Finding the thickness of a film with (100) faces that gives Cd4HgTe5 (I-4) a chosen electron affinity

Using VASP with PBEsol, we search for the thickness of a film with (100) faces at which Cd4HgTe5 (I-4) reaches an electron affinity of 4.18 eV, within 0.04 eV. Calculations are available only at the following settings: 5.1, 10.3, 15.4 and 20.5 Å.

We start at 20.5 Å and obtain 4.48 eV. Since the first run already sat at one end of the range of settings and its value was too high, the remaining candidates all lie on one side of it. Of these, 10.3 Å comes next, and it gives 4.17 eV. With this, the target of 4.18 eV is met within the tolerance, and the search is complete.